For SiO2 (C222_1), the task is to find the strain along [001] under uniaxial stress at which the band gap comes to 5.437 eV, give or take 0.007 eV. The runs were done with PBE in VASP. Keep in mind that we can only run the calculations at -2, -1, 0, +1 and +2 %, so the answer has to be one of those settings.

A first run at 0 % gives 5.519 eV.

That lies above the target, and from one run there is no way to know the right direction. So I checked -1 %, and it gives 5.553 eV.

The last two points, joined by a straight line, hit the target at about +2.4 %. The nearest setting to that is +2 %, which comes out at 5.436 eV.

This is close enough to the target of 5.437 eV, and the search ends after three runs.